Screening sheets that contain titanium for a target work function

The task is to find, among 8 sheets that contain titanium, a crystal with a work function of 5.55 eV, within 0.03 eV. Candidates are calculated one at a time with PBE in VASP. For each candidate, the mean nearest-neighbour distance from previous calculations is given in the table below.

```
candidate,mean nearest-neighbour distance (Å)
ZrTiTe2Se2,2.684
HfTiPTe2,2.660
TiTa4S10,2.461
TiMoSe2S2,2.465
ZrTiVS6,2.421
ZrTiSe2S2,2.521
Ti2ReSn2Se10,2.581
ZrTiSe4,2.607
```

In earlier results for sheets that contain titanium, the work function is mostly smaller when the mean nearest-neighbour distance is larger. This relation is used to select the next candidate.

The calculation for HfTiPTe2, chosen first, gives a work function of 4.93 eV. The value lies below the target, so ZrTiSe2S2, whose mean nearest-neighbour distance is smaller at 2.521 Å, is calculated next. It gives 5.56 eV. This crystal therefore meets the criterion, and the search stops after two runs.